**Finding the share of Ge replaced by Si that gives ZrMnIrGe (F-43m) a target density**

The question here is at which share of Ge replaced by Si the density of ZrMnIrGe (F-43m) reaches 10.953 g/cm³, within 0.040 g/cm³. We answer it with HSE06 calculations in the unnamed code. Runs can be done at 0, 33.3, 66.7 and 100 %, but not at any setting in between or beyond.

The search begins at 0 %, with a result of 11.535 g/cm³. The value from the first run, taken at one end of the settings, is too high. Settings on one side are all that is left to try. Next comes 33.3 %, giving 11.257 g/cm³. From a straight line through the two latest results, the target should be reached at about 70 %. Running at 66.7 %, the nearest option, gives 10.969 g/cm³. That meets the target of 10.953 g/cm³. The search is complete after three runs.